Our target is an ionisation energy of 5.02 eV, with a tolerance of 0.01 eV. The candidates are 10 films that contain arsenic. We compute their ionisation energies one by one with PBEsol in PySCF 2.15.1. The geometries used here come from an earlier relaxation with PBE.

We already know the band gap for every candidate from earlier calculations. They are collected in the following table.

```
candidate	crystal structure	film	band gap (eV)
In2AsP(100)	Pmn2_1	8.6 Å	0.98
AlIn4Sb3As2(11-20)	R3m	4.5 Å	1.25
Al2SbAs(11-20)	R3m	10.6 Å	0.47
Al5SbAs3P(010)	Imm2	8.2 Å	0.68
AlAs(110)	zinc blende	6.1 Å	0.23
In3SbAsP(100)	–	9 Å, As at the surface	0.52
Al5Sb2As3(110)	–	10 Å, Sb at the surface	0.21
In6BiSb2AsP2(100)	–	9 Å, Bi at the surface	0.19
Al3SbAs2(100)	I-4m2	8.3 Å	0.74
AlBSbAs(11-20)	R3m	7.8 Å	0.60
```

We can use a trend found in earlier results for films that contain arsenic. In these crystals, the ionisation energy is mostly higher where the band gap is larger. That guides our choice.

We start with Al5Sb2As3(110). The calculation gives 4.68 eV.

That value is too low. A larger band gap should help, so we try AlBSbAs(11-20) (0.60 eV). The result is 5.02 eV.

That is close enough to 5.02 eV. This crystal is our answer.